We search for the biaxial strain in the (001) plane that gives NaAlH4 (I4_1/a) a birefringence of 0.048 within 0.001. The birefringence is calculated with PBE in VASP. Only the settings -4.5, -3, -1.5 and 0 % are available for calculation.

Run 1 is at 0 % and gives 0.042. At the starting setting, which lies at one end of the range, the value came out too low. All remaining candidates lie on one side of this setting. Of these, -3 % was run next. Its result is 0.055. A linear estimate from the last two runs places the target near -1.4 %. The run at -1.5 %, the nearest available setting, gives 0.048. The deviation from 0.048 is within the tolerance. In total, the search took three runs.